Finding the biaxial strain in the (010) plane that gives AuTeI (P2_1/c) a target minimum direct gap

We want to find the biaxial strain in the (010) plane at which AuTeI (P2_1/c) has a minimum direct gap of 0.680 eV, to within 0.020 eV, using LDA in GPAW. These calculations start from structures that had already been relaxed with PBE+D3(BJ). The calculations can only be carried out at -3, -1.5, 0, +1.5 and +3 %, so the answer has to come from among these settings.

A first run at -3 % comes out at 0.606 eV.

The first run used the setting at the very end of the range, and its result came out too low. That leaves only the settings on one side of it, so the next run used -1.5 %, which gave 0.668 eV. That is close enough to the target of 0.680 eV, and no further runs are needed.